The aim of this search is to find the biaxial strain in the (0001) plane at which the volume per atom of Ge3N4 (P6_3/m) reaches 12.818 Å³, within 0.010 Å³. Each run is a SevenNet-0 calculation in SevenNet. The set of settings for which runs can be carried out is fixed to -0.5, 0, +0.5 and +1 %.

The starting point is 0 %, and the result there is 12.717 Å³.

The next setting follows from the fact that stretching a crystal usually gives it more volume. Since the value so far is too low, the run is made at +0.5 %, and the result is 12.813 Å³. With this result inside the tolerance, the workflow stops, having used two runs in total.